### Finding the strain along [0001] under uniaxial stress that gives GaIn3O6 (R3) a chosen volume per atom

The aim here is to find the strain along [0001] under uniaxial stress at which the volume per atom of GaIn3O6 (R3) comes to 12.149 Å³, within 0.020 Å³. Each step is a PBE calculation run in Quantum ESPRESSO. Since calculations could be done at -2.4, -1.2, 0, +1.2 and +2.4 % only, the question must be answered among these values.

The search opens with a run at 0 %, which gives 12.313 Å³. With the value too high, the relevant fact is that stretching a crystal usually gives it more volume. Accordingly the next run uses -2.4 %, giving 12.158 Å³. Since this is within the tolerance of the target value, the search is complete after two runs.